# Which biaxial strain in the (001) plane gives NaF (rock salt) the wanted band gap

Question: for which biaxial strain in the (001) plane is the band gap of NaF (rock salt) equal to 6.11 eV, within 0.01 eV? I settle it with calculations at the PBEsol level in Quantum ESPRESSO. Only the following settings can be computed: -1.6, -0.8, 0, +0.8 and +1.6 %.

Starting at 0 %, I get 6.24 eV.
Too high. I need a second run to see which way to move, and at +0.8 % I obtain 6.18 eV.
A linear estimate from the last two runs puts the target at about +1.73 %. I use the nearest setting, +1.6 %, and obtain 6.11 eV.
This is within the tolerance, so the search ends here after three runs.